We seek a crystal among 9 crystals of space group I-42d with a mean nearest-neighbour distance of 2.2505 Å, within 0.0100 Å. The mean nearest-neighbour distance is computed for one candidate at a time. The calculations use PET-OMAD-S+D3(BJ) in UPET.

We already know the mean atomic mass of every candidate. The table lists these values.

| candidate | mean atomic mass (u) |
|---|---|
| CdSiBi2 | 139.6 |
| BeSnAs2 | 69.4 |
| CdSiAs2 | 72.6 |
| AlCuSe2 | 62.1 |
| GaAlSb2 | 85.1 |
| ZnSiAs2 | 60.8 |
| InCuTe2 | 108.4 |
| AlCuS2 | 38.7 |
| CuInS2 | 60.6 |

The choice rests on earlier results for crystals of space group I-42d. There, a higher mean atomic mass mostly comes with a larger mean nearest-neighbour distance.

The search begins with ZnSiAs2. It gives 2.3637 Å. The value is too high. We choose AlCuS2, whose mean atomic mass is lower, at 38.7 u. It returns 2.2489 Å. This crystal is the one we were looking for. The search ends.